The question is which of 8 crystals of two elements has a minimum direct gap of 3.93 eV, within 0.20 eV. The minimum direct gap is calculated for one candidate at a time with evGW0@r2SCAN in VASP. The structures used were not relaxed with the present method but had been relaxed earlier with HSE06+D3. The known values of mean atomic mass for all candidates are given in the following table.

| candidate | structure | mean atomic mass (u) |
|---|---|---|
| HgCl2 | Pnma | 90.5 |
| AuCl3 | P2_1/c | 75.8 |
| SnS2 | P6_3mc | 60.9 |
| Bi2Te3 | R3m | 160.2 |
| SnI3 | R-3 | 124.9 |
| CS2 | rutile | 25.4 |
| HgI | I4/mmm | 163.7 |
| Sb2Te3 | R-3m | 125.3 |

The choice was guided by a trend seen in earlier results for crystals of two elements: a higher mean atomic mass mostly comes with a smaller minimum direct gap. For HgCl2, taken as the first candidate, 5.78 eV is obtained. The value is too high. A candidate with a higher mean atomic mass, Sb2Te3 at 125.3 u, was calculated next and yields 0.36 eV. The value is too low. A candidate with a lower mean atomic mass, SnI3 at 124.9 u, was calculated next and yields 3.99 eV. This crystal is thus the one that was sought, found after three runs.